### Nb (bcc): the biaxial strain in the plane normal to [001] needed for a target pressure

At which biaxial strain in the plane normal to [001] does the pressure of Nb (bcc) reach 4.2 GPa, within 0.2 GPa? PBEsol calculations in the unnamed plane-wave code answer this. The accessible settings are limited to -3, -2.5, -2, -1.5, -1, -0.5, +0.5, +1.5, +2 and +3 %.

Starting at +0.5 %, the value is -0.8 GPa. It is known that stretching a crystal lowers the pressure in it. The value so far is too low, so the search continues with -2.5 %, which yields 4.8 GPa. A straight line through the last two runs reaches the target at about -2.18 %. The nearest available setting, -2 %, gives 3.8 GPa. Between -2.5 % and -2 % the result crosses 4.2 GPa, yet neither setting falls within tolerance. The nearer of the two is -2 %, giving 3.8 GPa. Interpolating linearly between them gives about -2.20 % for the target.